Calculations with PBEsol in VASP serve to find the pressure at which the change in volume per atom of Ti2MoN3 (I4/mmm) equals -2.8 % within 0.2 %. Runs could be performed at 4, 8, 12 and 16 GPa and at no other settings.

At 16 GPa, the first run yields -4.4 %. The first run, at the extreme end of the available settings, gives a value below the target, so only the settings on one side remain. The next is 8 GPa, which gives -2.3 %.

Since the target falls between the results at 8 GPa and 16 GPa, the next run is at 12 GPa, which gives -3.4 %. The target of -2.8 % lies between the results for the neighbouring settings 8 GPa and 12 GPa, yet neither comes within the tolerance. The closer is 8 GPa, with -2.3 %, and a straight line between the two results reaches the target at about 9.8 GPa.